The question is at which biaxial strain in the (001) plane the density of CaV4CuO12 (P-1) reaches 3.23 g/cm³, within 0.01 g/cm³. I answered it with PBE calculations in VASP. Only the following settings are available for the runs: -1.5, -0.75, 0, +0.75 and +1.5 %.

A first calculation at 0 % comes out at 3.30 g/cm³. At this point the result is too high. The physics helps here: stretching a crystal usually lowers its density. So +1.5 % is the sensible next step, and it returns 3.23 g/cm³. That is within the tolerance, so the search stops here.